# CaMnBi2 (P4/nmm): finding the biaxial strain in the (110) plane that gives the wanted volume per atom

For CaMnBi2 (P4/nmm), which biaxial strain in the (110) plane gives a volume per atom of 25.86 Å³? A result within 0.08 Å³ counts. We find out with PBEsol in VASP. Only a fixed set of settings can be run: -3, -2, -1 and 0 %.

The first try is at 0 %, and it gives 26.04 Å³.

The last value was too high. Since stretching a crystal usually gives it more volume, the right move is toward −2 %. The result there is 25.24 Å³.

The results at −2 % and 0 % fall on either side of the target. We try −1 %, which lies between them, and get 25.62 Å³.

So no setting hits the target. The target, 25.86 Å³, falls between the results for −1 % and 0 %, two neighbouring settings, but both miss by more than the tolerance. The best we have is 0 %, which gives 26.04 Å³. A straight line between the two results would reach the target near −0.4 %.

Here are all the runs from above, in the order in which they were done.

```
strain (%)	volume per atom (Å³)
0	26.04
-2	25.24
-1	25.62
```